Among 10 crystals that contain boron, we want one whose estimated Vickers hardness comes to 6.30 GPa, within 0.70 GPa. The calculations use PET-MAD-S 1.6 in UPET, one candidate at a time.

The table below lists the mean nearest-neighbour distance for each candidate, taken from earlier calculations.

```
candidate,structure,mean nearest-neighbour distance (Å)
InBSbAs,Pm,2.33
B3SbAsP,P3m1,2.04
Al3B2As3P2,R3m,2.20
In2BAsP2,Cm,2.21
B5As2P3,C2,1.98
AlBSbP,P3m1,2.16
InBSb2,P-4m2,2.47
GaBSbP,P3m1,2.15
Ga2B3N5,Cm,1.64
InBSbP,P3m1,2.19
```

Here is a helpful pattern from earlier results: among crystals that contain boron, the estimated Vickers hardness mostly falls as the mean nearest-neighbour distance rises. So we let the mean nearest-neighbour distance guide our choice. The first candidate is InBSb2, which gives 4.60 GPa. To bring the value up, we go to a crystal with a smaller mean nearest-neighbour distance: InBSbAs, at 2.33 Å. This gives 4.76 GPa. The value is below the target. We move to a smaller mean nearest-neighbour distance and pick In2BAsP2, with 2.21 Å, which gives 6.49 GPa. That is the crystal we wanted. The search ends here.